The question is which share of Al replaced by B brings the mean nearest-neighbour distance of AlInSbP (P3m1) to 2.31 Å within 0.01 Å. I calculate this with PBEsol in VASP. My calculations cover 0, 33.3, 66.7 and 100 % and nothing else.

The run at 100 % comes first and gives 2.20 Å.

The first run uses the setting at one end of the range and gives a value that is too low. Only settings on one side remain, so 33.3 % comes next. It gives 2.33 Å.

The results at 33.3 % and 100 % bracket the target. At 66.7 %, between the two, I get 2.26 Å.

Between 33.3 % and 66.7 % there is no further setting to try, and the target of 2.31 Å lies between their results. Neither result is within the tolerance, so I report the closer one, 33.3 %, with 2.33 Å. Linear interpolation suggests the target would be reached at about 43 %.

All runs mentioned so far are summarized below, in the order they were done.

```
share replaced (%)  mean nearest-neighbour distance (Å)
100                                                2.20
33.3                                               2.33
66.7                                               2.26
```